### Screening crystals of space group Pm that contain phosphorus for a target formation energy

Among 13 crystals of space group Pm that contain phosphorus, which reaches a formation energy of -0.2626 eV/atom to within 0.0100 eV/atom? MACE calculations with MACE-MPA-0+D3(BJ), one candidate at a time, will tell.

Earlier calculations give the following mean nearest-neighbour distances for the candidates.

| candidate | mean nearest-neighbour distance (Å) |
|---|---|
| Al2Ga2AsP3 | 2.37 |
| Al2GaBP4 | 2.18 |
| AlGa3In4As2P6 | 2.44 |
| Al7Ga2InP10 | 2.36 |
| Al2Ga6P7N | 2.26 |
| GaIn5P6 | 2.50 |
| Al2GaIn5Sb2P6 | 2.50 |
| AlGaIn3P5 | 2.43 |
| AlGaAsP | 2.39 |
| Ga2In2As3P | 2.47 |
| Ga4Sb2AsP | 2.46 |
| AlGaIn2AsP3 | 2.44 |
| Ga5InAs3P3 | 2.40 |

In earlier results for crystals of space group Pm that contain phosphorus, mean nearest-neighbour distances and formation energies mostly rise together: a larger mean nearest-neighbour distance, a higher formation energy. The selection follows this trend.

The calculation for AlGaIn3P5, the first candidate, yields -0.2822 eV/atom. The value falls short of the target, so the next candidate has a larger mean nearest-neighbour distance. AlGa3In4As2P6, at 2.44 Å, gives -0.2634 eV/atom. This is the crystal that was looked for. Total: two runs.